Screening crystals that contain strontium for a wanted maximum zone-centre phonon frequency without LO shift

Task: find which of 9 crystals that contain strontium has a maximum zone-centre phonon frequency without LO shift of 266 cm⁻¹ within 20 cm⁻¹, calculating the maximum zone-centre phonon frequency without LO shift with PBE in VASP for one candidate at a time.

Known mean nearest-neighbour distances of the candidates, from earlier calculations:

| candidate | structure | mean nearest-neighbour distance (Å) |
|---|---|---|
| Sr3CdF8 | Pm-3m | 2.4593 |
| BaSrZr2O6 | Amm2 | 2.2382 |
| Sr2SeO | R-3m | 2.8088 |
| Sr2P2CCl2 | C2/m | 2.3791 |
| Sr2Li2AsP | Pmm2 | 2.7520 |
| Sr2TiPbO6 | Fm-3m | 2.1675 |
| BaSrCuO3 | C2/m | 2.1991 |
| SrHgPBr | Pmm2 | 2.8051 |
| BaSrHf2O6 | Imm2 | 2.2088 |

Guide: for crystals that contain strontium, earlier results show a lower maximum zone-centre phonon frequency without LO shift mostly where the mean nearest-neighbour distance is larger. Start with BaSrHf2O6: 790 cm⁻¹. Above the target, so a larger mean nearest-neighbour distance is needed: Sr2Li2AsP, at 2.7520 Å, gives 410 cm⁻¹. The result is too high. Sr2SeO, with the larger mean nearest-neighbour distance of 2.8088 Å, follows and gives 264 cm⁻¹. This crystal is therefore the answer, found after three runs.